The aim is to find, among 10 sheets that contain sulfur, one with an interlayer binding energy of 0.5451 J/m² to within 0.0100 J/m². Each candidate was calculated in turn with PBE+D3(BJ) in VASP 6.6.1.

The table gives the layer spacing of each candidate, taken from earlier calculations.

| candidate | form | layer spacing (Å) |
|---|---|---|
| TaS2 | turned 180°, S over a hollow | 5.88 |
| Bi2S3 | turned 180°, S over S | 10.15 |
| TiSeS | parallel, Se over Ti | 6.00 |
| HfTeS | parallel, Te over Hf | 6.37 |
| In2S3 | parallel, S over a deeper S | 8.83 |
| ScInTe2S | turned 180°, S over a deeper Te | 9.36 |
| MoTeS | turned 180°, Te over Mo | 6.45 |
| MoS2 | turned 180°, S over a hollow | 6.09 |
| MoSeS | parallel, S over a hollow | 6.22 |
| GaInS2 | parallel, S over a hollow | 7.90 |

Among earlier results for sheets that contain sulfur, those with a larger layer spacing mostly have a lower interlayer binding energy, which guides the choice here.

1. We began with Bi2S3, which gives 0.1952 J/m².
2. Since the value falls short, we chose TaS2, with a smaller layer spacing of 5.88 Å, and obtained 0.5454 J/m².

So this is the one, and the search is complete after two runs.